MACE-MPA-0 calculations in MACE are used to find the biaxial strain in the (010) plane at which ZrHfN2O (Cm) has a density of 8.33 g/cm³, to within 0.02 g/cm³. Calculations can be done at 0, +1.5, +3 and +4.5 % only.

Run 1 at 0 % yields 8.49 g/cm³. Current value: too high. It is known that stretching a crystal usually lowers its density. This points to +1.5 % as the next setting, and it gives 8.33 g/cm³. Within tolerance at +1.5 % (8.33 g/cm³). Total: two runs.